**Finding the strain along [001] under uniaxial stress that gives MgSe (rock salt) a chosen minimum direct gap**

At which strain along [001] under uniaxial stress does the minimum direct gap of MgSe (rock salt) reach 3.32 eV, within 0.01 eV? We answer this with r2SCAN+D3(BJ) calculations in the unnamed code. Our calculations admit no settings other than 0, +1.2, +2.4 and +3.6 %.

The first run, at 0 %, gives 3.59 eV. With the first run at the outermost setting and its value too high, all remaining settings lie on a single side. The calculation therefore continues with +1.2 %, which yields 3.49 eV. A straight line through the last two runs reaches the target at about +3.2 %. The nearest available setting is +3.6 %, and it gives 3.31 eV. The value falls within the tolerance, which concludes the search.